Tuning the mean nearest-neighbour distance of Pd2Si (P-62m) by biaxial strain in the (0001) plane

At which biaxial strain in the (0001) plane does the mean nearest-neighbour distance of Pd2Si (P-62m) reach 2.4086 Å, within 0.0030 Å? This was determined by r2SCAN calculations in the unnamed plane-wave code. The setting may take the values -3, -2, -1 and 0 % and no others.

At 0 %, the initial calculation yields 2.4607 Å.

The result up to this point is too high. Given that stretching a crystal usually moves its atoms apart, the setting -2 % is taken next, and it gives 2.4253 Å.

The last two runs, joined by a straight line, point to approximately -2.9 %. At -3 %, the closest available setting, the value is 2.4073 Å.

As this lies within the tolerance around the target value, 2.4086 Å, the search stops here after three runs.

For reference, the runs are summarised below in the order of their execution.

```
strain (%)  mean nearest-neighbour distance (Å)
0                                        2.4607
-2                                       2.4253
-3                                       2.4073
```